Selecting from crystals that contain germanium for a required minimum direct gap

Using rSCAN in VASP, we calculate the minimum direct gap of 9 crystals that contain germanium one after the other until one of them comes within 0.08 eV of 0.82 eV. All structures used here were first relaxed with PBEsol. The table below lists the mean atomic mass of each candidate, which is already known.

```
candidate,structure,mean atomic mass (u)
GeTeO4,Cmmm,44.0
Zr2HfGeO8,P2/m,46.8
Ba4GeTe4Se,R3m,121.1
TiGeO4,Cmmm,30.7
ZnGeN2,R-3m,41.5
SiGe,Pmma,50.4
ZrTiGe2O6,R3m,38.0
Si3GeO8,P2/m,23.7
WGeO5,I4mm,48.1
```

In crystals that contain germanium, as earlier results show, the minimum direct gap mostly decreases as the mean atomic mass becomes higher. This served as our guide in the search.

The search begins with ZnGeN2. Its minimum direct gap is 1.53 eV. Too high, so we move to a higher mean atomic mass. The candidate SiGe has 50.4 u and gives 0.80 eV. This is within the tolerance of the target value, so this crystal is the one we wanted and no further candidates need to be checked.